**The pressure that gives W (bcc) a chosen lattice parameter a**

Runs with EAM in LAMMPS 22 Jul 2025 determine the pressure at which W (bcc) has a lattice parameter a of 3.1442 Å, within 0.0020 Å. Runs are possible at 0, 4, 8, 12 and 16 GPa only.

The search begins at 16 GPa, which yields 3.1163 Å. The value so far is too low. Since pressure usually shortens the lattice parameters, the search moves to 8 GPa, which gives 3.1393 Å. The value moved toward the target without reaching it. A run further on, at 4 GPa, gives 3.1517 Å. The settings 4 GPa and 8 GPa are neighbours, and the target of 3.1442 Å lies between their results, but neither result falls within the tolerance. The closest is 8 GPa, with 3.1393 Å. A straight line between the two results reaches the target at about 6.4 GPa.